Among 13 crystals of space group Immm, which one reaches a formation energy of -2.05 eV/atom, within 0.07 eV/atom? Calculations with WC in SIESTA 5.4.2 go through them one at a time. Here is the mean atomic mass of every candidate, which is known beforehand.

```
candidate     mean atomic mass (u)
Ge2SnSe3                        83
Al2GaInTe3Se                    88
Hg2PbTeSe2                     149
Pb3TeSe2                       151
Ge2SnTe3                       108
Sc2GaN3                         34
Ba2SrCaO8                       44
K3BrCl2                         45
KNa2Cl3                         32
GaIn3Te3Se                     109
Al3GaTe3Se                      77
ZrMo2N3                         54
Ge2SnS3                         60
```

Earlier results for crystals of space group Immm show that those with a higher mean atomic mass mostly have a higher formation energy, which helps guide the choice.

For the first candidate, Al2GaInTe3Se, the calculated formation energy is -0.32 eV/atom.

Too high, so the next pick has a lower mean atomic mass. That is KNa2Cl3, at 32 u, and it comes out at -2.02 eV/atom.

This crystal fits the target, and the search ends here.